The aim is to find the share of Sb replaced by As at which the volume per atom of Al8In2Sb5P5 (Cm) reaches 25.5 Å³, to within 0.1 Å³. Calculations with PBEsol in CP2K 2026.2 are used for this. Calculations are restricted to 0, 20, 60, 80 and 100 %, with no values in between.

At 80 %, the first result is 23.6 Å³. This is too low, and one run does not show which way to move, so a second run is made at 60 %. It gives 24.1 Å³. Drawing a straight line through the last two results gives about 4 %, so the next run is at 0 %, the nearest setting. It gives 25.9 Å³. The straight line through the two most recent runs meets the target at about 13 %. At 20 %, the nearest setting, the result is 25.3 Å³. The search ends without a match. The target of 25.5 Å³ falls between the results for neighbouring settings 0 % and 20 %, yet both miss the tolerance. 20 % comes closest, with 25.3 Å³, and linear interpolation puts the target near 13 %.